This section describes a search among 13 crystals that contain antimony for a band gap of 0.497 eV, allowing 0.040 eV. Candidates are calculated one at a time with LDA in GPAW. The crystal structures used here had been relaxed beforehand with HSE06.

The mean atomic mass of each candidate is already known and is listed in the table below.

| candidate | mean atomic mass (u) |
|---|---|
| B4SbP3 (I-42m) | 32.2 |
| ZnSiSbAs (I2_12_12_1) | 72.5 |
| GaAlSb2 (P3m1) | 85.1 |
| RbGaSbH (P3m1) | 69.5 |
| ZnAlSbTe (R3m) | 85.4 |
| B2SbAs (P3m1) | 54.6 |
| AgSbS (Pnma) | 87.2 |
| Ga8Sb7P (P3m1) | 90.1 |
| ZnSiSb2 (I-42d) | 84.2 |
| Ba2Ca2BiSbS (I4mm) | 102.5 |
| BaSrScSbO6 (R3) | 48.8 |
| ZnSiSbAs (C2) | 72.5 |
| InCdSbSe (R3m) | 107.0 |

To guide the choice, we rely on earlier results for crystals that contain antimony: in these, a higher mean atomic mass is mostly found together with a smaller band gap.

We begin with BaSrScSbO6, whose band gap comes out at 3.699 eV.

Since the value is too high, we choose InCdSbSe, which has a higher mean atomic mass of 107.0 u. The calculation yields 0.000 eV.

If the value changed linearly with the mean atomic mass, the target would lie at about 99.2 u. Of the candidates still open, Ba2Ca2BiSbS (102.5 u) is the closest, and it gives 0.477 eV.

This value lies within the tolerance of the target, so this crystal is the one we were looking for.